This section looks for the pressure at which CrMo3N4 (P-3m1) has a maximum atomic spin moment of 0.802 μB. A deviation of 0.010 μB is allowed. The calculations use PBEsol in the unnamed code. Results can be computed for 0, 5, 10 and 15 GPa, but not for any other setting.

A first run is made at 15 GPa. It gives 0.731 μB. The first result, taken at the outermost setting, was under the target. The search can only move one way from there, so 5 GPa followed, giving 0.870 μB. I drew a straight line through the last two results. It meets the target at about 9.9 GPa. The nearest setting is 10 GPa, which gives 0.797 μB. The result of 0.797 μB is within the tolerance. So the target is reached at 10 GPa. The search needed three runs.